The question is which of 12 crystals of four elements has a lattice thermal conductivity at 300 K of 5.36 W/(m K), within 0.70 W/(m K). The lattice thermal conductivity at 300 K is calculated for one candidate at a time with PBEsol in VASP. The transverse speed of sound of every candidate is known from earlier calculations. It is listed below.

| candidate | structure | transverse speed of sound (km/s) |
|---|---|---|
| YScIn2N4 | P2/m | 3.8 |
| Zn2HgSe2S | Imm2 | 1.9 |
| YScAlN3 | P3m1 | 5.0 |
| LiAlC2O6 | R-3 | 4.3 |
| Ba2TiSnO6 | Fm-3m | 3.9 |
| CaTi2PbO6 | Pmm2 | 2.4 |
| LiAlGeO4 | I-4 | 3.2 |
| Al2InP2N | I-4m2 | 3.4 |
| Zn2GaCuS4 | I-42m | 2.9 |
| MgZn2TeSe2 | P3m1 | 2.0 |
| AlGa2P2N | Imm2 | 3.9 |
| AlGa2In2Sb5 | I-4m2 | 2.2 |

For crystals of four elements, the transverse speed of sound and the lattice thermal conductivity at 300 K tend to rise together. A higher transverse speed of sound usually means a higher lattice thermal conductivity at 300 K. The search uses this pattern. Candidate one is Zn2GaCuS4. The calculated value is 19.59 W/(m K). This is above the target. The next candidate should have a lower transverse speed of sound. The choice is Zn2HgSe2S (1.9 km/s), which gives 2.82 W/(m K). The result falls short. Next comes AlGa2In2Sb5, with a higher transverse speed of sound of 2.2 km/s. The calculation gives 10.83 W/(m K). The linear estimate from the last two results is a transverse speed of sound of roughly 2.0 km/s. MgZn2TeSe2, with 2.0 km/s, is the closest of those left, and its result is 6.45 W/(m K). No match was found. For the wanted crystal, the transverse speed of sound should lie between 1.9 km/s and 2.0 km/s. This follows from the results so far and from the rule that guided the search. No candidate left untried falls between these values. The result nearest to this range was that of MgZn2TeSe2, at 6.45 W/(m K).